The strain along [001] under uniaxial stress at which SnSeS (P2/m) attains a given mean nearest-neighbour distance

For SnSeS (P2/m), the aim is a mean nearest-neighbour distance of 2.6307 Å, within 0.0003 Å, by adjusting the strain along [001] under uniaxial stress. Each run is calculated with r2SCAN+D3(BJ)-ATM in the unnamed code. No settings other than 0, +1, +2 and +3 % were accessible to the calculations.

A first calculation at +2 % gives 2.6301 Å.

The result is too low, and because stretching a crystal usually moves its atoms apart, the search moves to +3 %, where the value is 2.6318 Å.

The search ends without a match. The settings +2 % and +3 % are neighbours whose results bracket the target of 2.6307 Å, though both miss the tolerance. The closest result is that of +2 %, at 2.6301 Å, and a linear estimate puts the target at about +2.4 %.